### Matching a target shear modulus within crystals of space group C2 that contain oxygen

This search covered 10 crystals of space group C2 that contain oxygen and sought a shear modulus of 44.4 GPa, within 4.0 GPa. Each candidate was calculated individually with rigid-ion Morse using LAMMPS. Earlier calculations had provided the volume per atom for every candidate, as summarised in the following table.

| candidate | volume per atom (Å³) |
|---|---|
| ZnSi2SnO7 | 11.466 |
| SiSn3O8 | 12.356 |
| Ca2ZnCoSi4O12 | 11.203 |
| Zr6SiGeO16 | 11.165 |
| ZrSi2GeO8 | 16.114 |
| SiO2 | 17.853 |
| Si3GeO8 | 14.488 |
| Ca2SiGeSn2O10 | 12.855 |
| MgZn5O6 | 11.731 |
| Zr6TiGeO16 | 11.376 |

For crystals of space group C2 that contain oxygen, earlier results indicated that the shear modulus was mostly lower when the volume per atom was larger. The choice of candidates followed this trend.

We began with Zr6TiGeO16, which gave 111.1 GPa. As the result was too high, Si3GeO8 followed, with a larger volume per atom of 14.488 Å³. It gave 31.9 GPa. To raise the result, we selected Ca2SiGeSn2O10, whose volume per atom of 12.855 Å³ was smaller, and obtained 45.6 GPa. The result met the target of 44.4 GPa within the tolerance, and this crystal was taken as the one sought.